Finding the strain along [010] under uniaxial stress that gives Cs2MnTe2 (Ibam) a chosen density

This section looks for the strain along [010] under uniaxial stress that gives Cs2MnTe2 (Ibam) a density of 4.361 g/cm³, allowing a tolerance of 0.007 g/cm³. The calculations were carried out with MACE-MPA-0 in MACE. The calculations were limited to the settings -4.5, -3, -1.5 and 0 %. Any answer therefore refers to one of these values rather than to a point in between.

At 0 %, the first calculation gives 4.264 g/cm³. It is known that stretching a crystal usually lowers its density. As the result up to this point was too low, this pointed towards -3 %, which gave 4.341 g/cm³. The change was in the right direction but too small, so a run was made further along at -4.5 %, giving 4.375 g/cm³. None of the available settings met the tolerance. The target, 4.361 g/cm³, lies between the results for -4.5 % and -3 %, two neighbouring settings, and -4.5 % comes closest with 4.375 g/cm³. Drawing a straight line between the two results gives an estimate of about -3.9 % for the target.